Isotropic strain required for a target pressure in Cu3Au (Cu3Au type)

Calculations with r2SCAN, carried out in the unnamed plane-wave code, were used to determine the isotropic strain at which the pressure of Cu3Au (Cu3Au type) equals -3.4 GPa within 0.5 GPa. Calculations are available only at the following settings: -2.72, +0.71, +0.98 and +2.41 %.

At +0.98 %, the initial calculation yields -4.4 GPa. As compressing the lattice raises the pressure, and the value obtained so far was too low, the search continued with -2.72 %. The result was 16.6 GPa. From the last two points, a linear estimate puts the target at roughly +0.80 %. The nearest setting is +0.71 %, where the result is -3.2 GPa. This value lies within the tolerance of the target, and the search stops after three runs.